My aim in this section is to find the pressure at which ZrO2 (fluorite) attains a volume per atom of 10.78 Å³, to within 0.02 Å³. The calculations were done with PBE, using GPAW. Calculations are available only at the following settings: 0, 2.5, 5, 7.5 and 10 GPa.

At 0 GPa, the starting point, the result is 11.07 Å³.

It is known that pressure lowers the volume per atom. With the current value too high, this points me towards 2.5 GPa, where the result is 10.95 Å³.

Drawing a straight line through the two most recent points, I expect the target at about 6.0 GPa. The nearest setting I can use is 5 GPa, giving 10.85 Å³.

A straight line through the last two runs reaches the target at about 6.8 GPa. The nearest available setting is 7.5 GPa, and there I obtain 10.74 Å³.

Between 5 GPa and 7.5 GPa, which are adjacent among the available settings, the result passes through 10.78 Å³, but neither setting gives a value within the tolerance. I therefore report 7.5 GPa as the closest, with 10.74 Å³. Linear interpolation places the target at about 6.6 GPa.